The aim is to find the pressure at which the volume per atom of La2AlFeO6 (P4/mmm) equals 11.3 Å³ to within 0.1 Å³. Calculations were performed with CHGNet 0.3.0 in the chgnet package. The computed settings are restricted to 0, 5, 10 and 20 GPa.

At 0 GPa, the first calculation yields 11.7 Å³.

Because pressure lowers the volume per atom and the present value is too high, setting 5 GPa was taken next. It gave 11.4 Å³. The result agrees with the target of 11.3 Å³ within the tolerance, so no further runs were made.